Searching crystals of two elements for a given density

The question is which of 14 crystals of two elements has a density of 2.9 g/cm³, within 0.2 g/cm³. The density is calculated for one candidate at a time with r2SCAN+D3(BJ) in VASP 6.6.1. For each candidate, the known mean atomic mass is given in the following table.

```
candidate  structure  mean atomic mass (u)
HfS3          P2_1/m                    69
VSe2             R3m                    70
SiTe2           C2/c                    94
VS2              R3m                    38
In2Te3          R-3m                   122
TeSe              C2                   103
Sb2Se3          R-3m                    96
NbTe2      CdI2 type                   116
TiS3          P2_1/m                    36
SiCl3           C2/m                    34
SiGe3           P3m1                    61
TiS2            R-3m                    37
BiBr3         P2_1/c                   112
BeS        NiAs type                    21
```

Earlier results for crystals of two elements suggest that a higher mean atomic mass usually goes with a higher density, and we use that to guide the choice. I started with SiTe2, whose density comes out as 4.5 g/cm³. Too high, so the next choice is SiGe3, whose mean atomic mass is lower at 61 u. The result is 4.7 g/cm³. SiGe3 does not follow the rule of thumb: its result is further from the target. So other factors besides the mean atomic mass play a role. Since the result is too high, I moved to a crystal with a lower mean atomic mass, namely BeS (21 u), which gives 2.8 g/cm³. With this result the crystal counts as a match for 2.9 g/cm³, and no further candidates need to be checked.